The question was at which biaxial strain in the (010) plane the minimum direct gap of Ge2SeS (Pmn2_1) would reach 0.966 eV, within 0.008 eV, and we answered it with rev-vdW-DF2 calculations in VASP 6.6.1. Only the settings -0.8, 0, +0.8 and +1.6 % are admissible for the calculations.

At 0 %, the starting point, the calculation gave 1.079 eV. The value so far was too high. One point could not tell us the direction, so a second run at +0.8 % was needed, and it gave 1.106 eV.

We had gone in the wrong direction, so we turned around and ran at -0.8 %, which gave 0.961 eV. That fell inside the tolerance, and we were done after three runs. For exactly 0.966 eV, interpolating between the runs gave a setting of about -0.766 %.

All of the runs from above are collected in the table below, first to last.

| strain (%) | minimum direct gap (eV) |
|---|---|
| 0 | 1.079 |
| 0.8 | 1.106 |
| -0.8 | 0.961 |